Finding the biaxial strain in the (100) plane that gives NiPdSiGe (Pmn2_1) the wanted in-plane stress

Task: find the biaxial strain in the (100) plane at which the in-plane stress of NiPdSiGe (Pmn2_1) reaches 0.95 GPa, within 0.10 GPa. We answer this with PET-OMat-S calculations in UPET. Only the settings -1, -0.5, +0.5 and +1 % can be used for the runs.

Run 1 is at +0.5 %. We get 0.50 GPa. The current value is too low. Because more stretching needs more tensile stress, the next setting is +1 %. This run gives 1.00 GPa.

We are close enough to 0.95 GPa now, so we stop. In total we made two runs. If we interpolate between the runs, we get exactly 0.95 GPa at about +0.950 %.